This section looks for the share of Te replaced by S at which the lattice parameter a of Bi2Te3 (single layer) comes to 4.2194 Å (to within 0.0200 Å). The calculations use PBE in VASP. Only the settings 0, 16.7, 50, 83.3 and 100 % are available for calculation.

We begin at 0 %, which gives 4.4275 Å. With the first setting already at the limit of the range and its result too high, every remaining candidate lies on one side. Next in line is 16.7 %, with a result of 4.3661 Å. A linear estimate from the last two runs puts the target at roughly 57 %. We therefore run at 50 %, the closest available setting, and obtain 4.2304 Å. The value lies inside the tolerance, so the search finishes with three runs.